Which of 10 crystals that contain indium has a mean nearest-neighbour distance of 2.1688 Å, within 0.0100 Å? I calculate the mean nearest-neighbour distance with PET-OMat-S+D3(BJ) in UPET, one candidate at a time. The table gives the known mean atomic mass of each candidate.

```
candidate,structure,mean atomic mass (u)
InBi3S6,R-3m,93
AlGaIn2Sb4,Fmm2,102
NaIn2AgSe4,I-4,85
InSe,R3m,97
AlGaInSe2S,Cm,67
AlGa2InBi2As2,Pm,106
InF3,P-3m1,43
InSb3Te4Se2,Cm,115
AlGaIn3Sb5,Cm,105
In8Se5S3,Cm,88
```

I chose candidates with this in mind: among crystals that contain indium, earlier results show that the mean nearest-neighbour distance is mostly larger where the mean atomic mass is higher. The first candidate is AlGa2InBi2As2, with a mean nearest-neighbour distance of 2.5654 Å. Too high, so next comes AlGaInSe2S with a lower mean atomic mass of 67 u, giving 2.4314 Å. The result is too high. I move to a lower mean atomic mass and try InF3 (43 u), which gives 2.1742 Å. This crystal meets the target of 2.1688 Å, which ends the search.